Tuning the lattice parameter b of ZrTaGe2 (Pmm2) by pressure

Aim: the pressure that brings the lattice parameter b of ZrTaGe2 (Pmm2) to 4.296 Å, within 0.002 Å. Method: MS2 in GPAW 26.7.0. The protocol allows runs at 0, 2.5, 5 and 10 GPa and at no other settings.

The first run, at 2.5 GPa, gives 4.308 Å. The last run left the value too high. Given that pressure usually shortens the lattice parameters, the next setting should be 5 GPa. With it I get 4.297 Å. This is within the tolerance, so I stop here.